The aim was a density of 5.774 g/cm³ for La2Ti2O7 (Cmc2_1), to within 0.009 g/cm³, by adjusting the biaxial strain in the (001) plane. The calculations used PBEsol in the unnamed plane-wave code. No settings other than 0, +1, +2 and +3 % can be used for the runs.

At +3 %, the calculation gives 5.707 g/cm³.

Because stretching a crystal usually lowers its density, and the current value is too low, the appropriate next step is +1 %. The run there gives 5.839 g/cm³.

Drawing a straight line through the two most recent points puts the target near +2.0 %, so the next run is at +2 %, the closest setting available, and it yields 5.775 g/cm³.

This meets the target within the tolerance. The search is complete after three runs.

For completeness, the runs are listed here in the order in which they were done.

| strain (%) | density (g/cm³) |
|---|---|
| 3 | 5.707 |
| 1 | 5.839 |
| 2 | 5.775 |